Question: which biaxial strain in the (100) plane brings the density of Ba2ZnHgO4 (P2) to 6.24 g/cm³, within 0.01 g/cm³? Method: MACE-MPA-0 in MACE 0.3.16. Calculations can be run at 0, +1.5, +3 and +4.5 % and at no other settings.

First run: 6.50 g/cm³ at 0 %.

So far the result is too high. Since stretching a crystal usually lowers its density, the search moves to +3 %. The value there is 6.33 g/cm³.

A straight line through the last two runs reaches the target at about +4.6 %. The nearest available setting is +4.5 %. It gives 6.24 g/cm³.

This is within the tolerance of the target. The search ends.